Solution: choosing one of the films that contain antimony by its ionisation energy

The task is to pick from 12 films that contain antimony one whose ionisation energy is 5.256 eV, to within 0.040 eV. I run LDA calculations in CP2K 2026.2 for one candidate after another. From earlier calculations, the candidates have the following mean nearest-neighbour distances.

```
candidate             crystal structure                     film  mean nearest-neighbour distance (Å)
GeSb2Te2Se2(10-11)                 R-3m                   10.6 Å                               2.7050
Ga2BSb2As(100)                     Imm2                    7.9 Å                               2.2513
HgGeSb2(11-20)                      R3m                    4.5 Å                               2.5890
NaMgSb(001)                      P4/nmm                    7.6 Å                               3.0424
GaInSbP(11-20)                     P3m1                    4.2 Å                               2.4128
GaInSb2(11-20)                     P3m1                    4.5 Å                               2.6227
GaInSbN(11-20)                      R3m                    3.9 Å                               2.0829
Al2InSbAs2(100)                    Imm2                    4.2 Å                               2.4470
Zn7Al7Sb2P5S7(11-20)                  –  13 Å, Sb at the surface                               2.3052
Si15Sb2N18(0001)                      –   7 Å, Sb at the surface                               1.7891
Ga2SbP(11-20)                      P3m1                    4.1 Å                               2.3504
In3SbAsP(100)                      Imm2                    8.6 Å                               2.5961
```

Among films that contain antimony, a larger mean nearest-neighbour distance has mostly gone with a lower ionisation energy in earlier results, and this guides my choice.

1. For Ga2BSb2As(100), my first candidate, I obtain 4.567 eV.
2. To bring the value up I need a smaller mean nearest-neighbour distance, so I calculate Si15Sb2N18(0001) (1.7891 Å) and find 5.479 eV.
3. The result is above the target. Next I try GaInSbN(11-20), whose mean nearest-neighbour distance is larger (2.0829 Å), and obtain 5.263 eV.

This crystal is the answer, and I need no further candidates.